Using VASP at the PBEsol level, we searched for the pressure giving NbGe2B (R3m) a mean nearest-neighbour distance of 2.338 Å, within 0.004 Å. We can carry out calculations at 0, 5, 10, 15 and 20 GPa, and at no other settings.

At 0 GPa the result is 2.372 Å. The value so far is too high. Since pressure usually brings the atoms closer together, the next run uses 10 GPa, which gives 2.326 Å.

Since 0 GPa and 10 GPa bracket the target, the next run is at 5 GPa, which gives 2.348 Å. The search ends without a match. The results for 5 GPa and 10 GPa, which are neighbours, bracket 2.338 Å, yet both fall outside the tolerance. 5 GPa comes closest with 2.348 Å. Linear interpolation puts the target at about 7.3 GPa.